Which of 9 crystals of four elements has a volume per atom of 11.7 Å³, within 0.5 Å³? Candidates are calculated one at a time with PBE in VASP 6.6.1. The candidates and their known mean atomic masses are listed below.

| candidate | structure | mean atomic mass (u) |
|---|---|---|
| Sr3Ni3SbAs2 | I4_1md | 78.95 |
| ScAl3In2N6 | Cm | 36.63 |
| HfSnPb2O6 | R3m | 80.76 |
| MgCdCo4O6 | Cm | 39.04 |
| La2Mn3Cu9P7 | Pm | 58.64 |
| BeCd2Se2S | Imm2 | 70.64 |
| Ba3Mg2Hf3As10 | Amm2 | 96.96 |
| V2Mn2P2C | P-62m | 40.82 |
| HfTiCN | P4/mmm | 63.09 |

Among crystals of four elements, a higher mean atomic mass mostly goes with a larger volume per atom. This is known from earlier results. We use it to choose the next candidate.

The search starts with Ba3Mg2Hf3As10, which gives 25.1 Å³. This result is too high, so the next candidate should have a lower mean atomic mass. It is V2Mn2P2C, with a mean atomic mass of 40.82 u, and gives 11.4 Å³. This crystal is the one that was sought. Its value matches the target of 11.7 Å³ within the tolerance.